Searching crystals that contain barium for a chosen Young's modulus

There are 15 crystals that contain barium to choose from. We want one whose Young's modulus is 241.55 GPa, to within 8.00 GPa. The Young's modulus is calculated for each candidate in turn, with VASP 6.6.1 at the r2SCAN level.

The table below shows the formation energy for each candidate. These values come from earlier calculations.

| candidate | structure | formation energy (eV/atom) |
|---|---|---|
| BaAlGa | P-6m2 | -0.4400 |
| BaSrZr2O6 | P4/mmm | -3.6249 |
| Ba2BiAsO6 | Fm-3m | -2.1741 |
| Ba5Se4S | Immm | -2.3940 |
| Ba2ZrTiO6 | Fm-3m | -3.5553 |
| Ba2TiSnO6 | P4mm | -2.9572 |
| Ba2Ag2BiSb | P-6m2 | -0.8562 |
| BaMgSi | P4/nmm | -0.4759 |
| Ba2TiNbO6 | Fm-3m | -3.3334 |
| BaZrO3 | cubic perovskite | -3.6524 |
| Ba2BiPO6 | Fm-3m | -2.3514 |
| Ba2ZrTiO6 | P4/mmm | -3.5430 |
| BaSbPO2 | P4/mmm | -1.2103 |
| BaGe2PbO6 | Fm-3m | -1.9376 |
| BaCaZr2O6 | P4/mmm | -3.5540 |

Among crystals that contain barium, a higher formation energy mostly goes with a lower Young's modulus. This comes from earlier results. It helps us pick the next candidate.

First up is Ba2Ag2BiSb, with a Young's modulus of 65.46 GPa. The result is below the target. The next candidate should have a lower formation energy. We take Ba2TiNbO6, whose formation energy is -3.3334 eV/atom, and get 267.82 GPa. The last two results suggest, by a straight line, a formation energy of about -3.0118 eV/atom. Among those left, Ba2TiSnO6 is nearest with -2.9572 eV/atom. It yields 242.59 GPa. This crystal matches the target within the tolerance. The search is done.